Target: a mean nearest-neighbour distance of 2.141 Å for Sr2TiTaO6 (P4/mmm), within 0.001 Å. Parameter: biaxial strain in the (001) plane. Method: PET-MAD-S 1.6 in UPET. Settings other than -0.75, 0, +0.75 and +1.5 % cannot be run.

The first run, at 0 %, gives 2.130 Å. So far the value is too low. It is known that stretching a crystal usually moves its atoms apart. The next setting is therefore +1.5 %, which gives 2.141 Å. This meets the target of 2.141 Å within the tolerance, and the search stops here.